The task is to find the share of Pd replaced by Pt at which Li2Pd3SN8 (R-3m) has a density of 7.89 g/cm³, to within 0.10 g/cm³. The answer is sought through PBE calculations in the unnamed code. Runs can be performed only at 0, 33.3, 66.7 and 100 %.

The search begins at 33.3 %, which gives 6.14 g/cm³. Since the result is too low and its trend with the setting is not yet known, a further run follows at 0 %, with 5.21 g/cm³. Linear estimation from the last two runs suggests 96 %. Taking the nearest available setting, 100 %, one obtains 7.93 g/cm³. That result lies within the tolerance, and the search is complete.

All runs are summarised in the table below, in chronological order.

```
share replaced (%),density (g/cm³)
33.3,6.14
0,5.21
100,7.93
```